This section searches 9 crystals of four elements for one whose transverse speed of sound is 3.3 km/s, within 0.1 km/s. Each candidate is calculated in turn with SevenNet-l3i5 in SevenNet. The candidates are listed below together with their known mean atomic masses.

```
candidate           mean atomic mass (u)
Li2TaNbO6 (Pmm2)                      38
ScAl2InO6 (R3)                        31
CsLiWO4 (F-43m)                       55
TaNb2Si9C12 (P31m)                    32
Nb5MoC3N3 (P3m1)                      53
ScGaBi2O6 (R3)                        63
AlInCu2O4 (P-3m1)                     42
ZnIn4CdO8 (F-43m)                     55
Cd4SiGeO8 (P3m1)                      48
```

Since earlier results for crystals of four elements show that those with a higher mean atomic mass mostly have a lower transverse speed of sound, the mean atomic mass of each candidate offered a guide to where its transverse speed of sound would lie.

The first result is that of ScAl2InO6: 4.3 km/s.

The result is too high. Turning to a higher mean atomic mass, the next candidate is AlInCu2O4 (42 u), which gives 2.9 km/s.

According to a straight line through the last two results, a mean atomic mass of about 39 u should meet the target. The closest of the remaining crystals is Li2TaNbO6, with 38 u, which gives 3.4 km/s.

The search ends here, as this crystal is the one that was looked for.